Matching a wanted band gap among crystals that contain germanium

The task: find among 9 crystals that contain germanium one whose band gap is 4.19 eV, within 0.30 eV. I worked through the candidates one at a time with G0W0@PBE in VASP. The geometries were relaxed beforehand, using PBEsol. The table gives the mean atomic mass of each candidate, which I knew beforehand:

<table>
<tr><th>candidate</th><th>structure</th><th>mean atomic mass (u)</th></tr>
<tr><td>TiGeSn2O8</td><td>P-1</td><td>40.5</td></tr>
<tr><td>Cs2Ge2Br3Cl3</td><td>Cm</td><td>75.7</td></tr>
<tr><td>LiGeBO4</td><td>I-4</td><td>22.1</td></tr>
<tr><td>Si2GeSnO8</td><td>P-1</td><td>31.3</td></tr>
<tr><td>SiGe</td><td>Ama2</td><td>50.4</td></tr>
<tr><td>Si2Ge</td><td>C2/m</td><td>42.9</td></tr>
<tr><td>SiGe</td><td>P-3m1</td><td>50.4</td></tr>
<tr><td>SiGeO4</td><td>C2</td><td>27.5</td></tr>
<tr><td>Si3GeO8</td><td>Pmmm</td><td>23.7</td></tr>
</table>

To pick the next candidate, I leaned on a pattern seen in earlier results for crystals that contain germanium: where the mean atomic mass is higher, the band gap is mostly smaller. The first candidate is Si3GeO8, and its band gap comes out as 6.64 eV. Since the value is too high, I chose TiGeSn2O8, with a mean atomic mass of 40.5 u, which is higher. The result is 3.64 eV. Since the value is too low, I chose Si2GeSnO8, with a mean atomic mass of 31.3 u, which is lower. The result is 4.69 eV. So the trail goes cold. The rule behind my search, read together with the values already in hand, points to a mean atomic mass somewhere from 31.3 u to 40.5 u. None of the untried crystals has one there. Of everything I computed, Si2GeSnO8 came nearest, with 4.69 eV.